The question here is which of 12 crystals of the CdI2 type has a Fermi velocity of 3.9 ×10⁵ m/s, within 0.3 ×10⁵ m/s. The Fermi velocity is calculated with LDA in Quantum ESPRESSO, one candidate at a time. For reference, these are the mean nearest-neighbour distances of the candidates, known from earlier calculations:

```
candidate,mean nearest-neighbour distance (Å)
Ta2C,2.17
Ge2O,2.27
Sn2O,2.46
Ti2S,2.35
WS2,2.40
IrTe2,2.65
RuSe2,2.45
NbTe2,2.77
Ti2N,2.06
TiSe2,2.51
Cu2Au,2.51
Ag2O,2.27
```

Earlier results for crystals of the CdI2 type show that those with a larger mean nearest-neighbour distance mostly have a higher Fermi velocity, so I used that to guide the choice.

Starting with Sn2O, the result was 9.3 ×10⁵ m/s. That is too high, so the next candidate has a smaller mean nearest-neighbour distance: Ta2C, with 2.17 Å. It gave 3.9 ×10⁵ m/s. That matches the target of 3.9 ×10⁵ m/s within the tolerance, so this is the crystal I was looking for. It took two runs to find it.